# Finding the biaxial strain in the (0001) plane that gives Sc2GaInN4 (R3m) a chosen density

For Sc2GaInN4 (R3m) we are looking for the biaxial strain in the (0001) plane that gives a density of 4.98 g/cm³, with a tolerance of 0.01 g/cm³. The calculations use CHGNet 0.3.0 in the chgnet package. The list of possible settings is short: -3, -1.5, 0, +1.5 and +3 %. Nothing outside that list can be run.

A first run at 0 % gives 4.81 g/cm³.

The value so far is too low. We know that stretching a crystal usually lowers its density, so the next setting should be on the side this points to. That is −3 %, and it gives 4.97 g/cm³. This result is close enough to the target of 4.98 g/cm³, which ends the search.